Locating a crystal with a specified volume per atom among crystals of space group R3m that contain nitrogen

This search aimed to find, among 12 crystals of space group R3m that contain nitrogen, one whose volume per atom came within 0.40 Å³ of 10.35 Å³. Each candidate was calculated in turn with LDA using SIESTA. For all candidates, the mean atomic mass had already been established. It is listed below.

| candidate | mean atomic mass (u) |
|---|---|
| TiMoN | 52.6 |
| AuBiNCl | 113.9 |
| AlGa4P3N2 | 42.7 |
| B2AsN | 27.6 |
| Sc2Ga2InN5 | 41.4 |
| ZrNbCN | 52.5 |
| CuBiNCl | 80.5 |
| ZrHfCN | 73.9 |
| AlGa4Sb3N2 | 69.9 |
| LiInNCl | 42.8 |
| BN | 12.4 |
| AgBiNCl | 91.6 |

Earlier results for crystals of space group R3m that contain nitrogen showed that those with a higher mean atomic mass mostly had a larger volume per atom, and this guided the choice of candidates.

The calculation for ZrNbCN, the first candidate, gave 11.35 Å³. Since the result was too high, the next candidate was chosen with a lower mean atomic mass. This was AlGa4P3N2 (42.7 u), which gave 16.06 Å³. For AlGa4P3N2 the result went the wrong way, which showed that the mean atomic mass alone did not determine the outcome. The search was nevertheless continued. As the result lay above the target, BN was taken next for its lower mean atomic mass of 12.4 u, and it gave 8.44 Å³. A straight line through the last two results gave about 20.0 u for the mean atomic mass at the target. The candidate left closest to this was B2AsN, at 27.6 u, and it gave 9.55 Å³. The last two results, joined by a straight line, pointed to a mean atomic mass of about 38.6 u. The nearest remaining candidate, Sc2Ga2InN5 with 41.4 u, gave 10.54 Å³. The search therefore ended with this crystal, which came within the tolerance of the target.